Selecting from crystals of space group Pmm2 by transverse speed of sound

The question here is which of the 15 crystals of space group Pmm2 comes to a transverse speed of sound of 3.646 km/s, to within 0.100 km/s. Calculations are done one candidate at a time, with PBEsol in VASP. Previous calculations supply the volume per atom of each candidate, shown in the table that follows.

```
candidate	volume per atom (Å³)
Zn4TeSeS2	22.039
In4As3P	27.533
Cu2AgPt	13.861
Al3GaSb2As2	25.903
Zn4Te3S	25.551
Ga5InP6	20.904
RbCeSeO	30.468
AlGaIn2As3P	24.664
TaMoN2	10.293
Cd4TeSe3	29.641
Ta2SiGe	16.085
HgSnTeSe	27.447
BAsC2	9.173
ZnHgTeSe	28.288
NiRu3	12.686
```

Among crystals of space group Pmm2, a larger volume per atom has mostly gone with a lower transverse speed of sound in earlier results. The search used this as a guide.

Starting with In4As3P, the calculated transverse speed of sound is 2.239 km/s.

With the result too low, the next choice is Ga5InP6, which has a smaller volume per atom (20.904 Å³). The calculation gives 3.365 km/s.

The value is below the target, so Ta2SiGe is chosen for its smaller volume per atom of 16.085 Å³. Its result is 2.151 km/s.

The result for Ta2SiGe moved away from the target, against the rule of thumb, so volume per atom does not decide the matter on its own. The search continues. To bring the value up, a candidate with a smaller volume per atom is needed. BAsC2, whose volume per atom is 9.173 Å³, gives 6.431 km/s.

On a linear estimate the target corresponds to a volume per atom of about 13.671 Å³. Among those left, Cu2AgPt lies closest with 13.861 Å³. Its result is 1.842 km/s.

Draw a straight line through the last two results. It reaches the target near a volume per atom of 12.018 Å³. The closest remaining candidate is NiRu3 (12.686 Å³), and it gives 3.591 km/s.

The search ends with this crystal, whose result is within the tolerance.